Which of 13 crystals that contain indium has an elastic constant C11 of 106.64 GPa, within 9.00 GPa? The elastic constant C11 is calculated with PET-MAD-S 1.6 in UPET, one candidate at a time. Each candidate's mean nearest-neighbour distance, known from earlier calculations, is given in the following table.

| candidate | mean nearest-neighbour distance (Å) |
|---|---|
| AlInB2Sb4 (P-4m2) | 2.444 |
| InAgSe2 (P4/nmm) | 2.696 |
| InCuAuSn (P3m1) | 2.677 |
| LaScInN3 (I4mm) | 2.219 |
| Al5InSb4As2 (P3m1) | 2.583 |
| Al3Ga4InAs8 (P3m1) | 2.466 |
| Ga3In3AsP5 (P3m1) | 2.436 |
| SrLa2In (Heusler) | 3.510 |
| ZnIn2O4 (spinel) | 2.066 |
| Al2InN3 (I4/mmm) | 2.008 |
| AlGa2In2As5 (R3m) | 2.501 |
| YIn (CsCl type) | 3.252 |
| GaInSb2 (R-3m) | 2.915 |

Guiding the choice here is a trend from earlier results for crystals that contain indium, in which a larger mean nearest-neighbour distance mostly comes with a lower elastic constant C11.

First, Ga3In3AsP5 is calculated, giving 122.54 GPa.

Too high. Next comes AlGa2In2As5, whose mean nearest-neighbour distance is larger at 2.501 Å, and it gives 108.99 GPa.

This matches the target of 106.64 GPa within the tolerance, and after two runs the crystal sought has been found.